Tuning the density of states near the Fermi level of Mo2SbS2 (P2_1/m) by share of Mo replaced by Re

The question here is which share of Mo replaced by Re gives Mo2SbS2 (P2_1/m) a density of states near the Fermi level of 0.437 states/eV per atom, within 0.009 states/eV per atom. We calculate the density of states near the Fermi level with PBE, using VASP 6.6.1. Only the settings 0, 25, 50, 75 and 100 % are open to us for calculations.

The first run, at 50 %, gives 0.360 states/eV per atom. We are below the target but cannot yet tell which way to go, so we run at 0 % as well. This gives 0.333 states/eV per atom. The last change takes us the wrong way. We therefore switch to 75 %, on the other side, and obtain 0.433 states/eV per atom. This meets the target of 0.437 states/eV per atom within the tolerance, and the search finishes after three runs.